### Target lattice parameter c for NaCNO (R3m) through adjustment of the pressure

The target is a lattice parameter c of 15.0158 Å for NaCNO (R3m), with a tolerance of 0.0030 Å. We vary the pressure and calculate each setting with r2SCAN in VASP 6.6.1. Only the settings 0, 2.5, 5 and 7.5 GPa can be computed, and the search is restricted to these values.

Our starting point is 0 GPa, which gives 15.0722 Å. The result so far is too high, and pressure usually shortens the lattice parameters. On that basis the search continues with 2.5 GPa, which returns 15.0276 Å. We moved in the right direction, but not far enough. The next run is at 5 GPa, further on, and gives 15.0177 Å. This is within the tolerance, so the search ends here.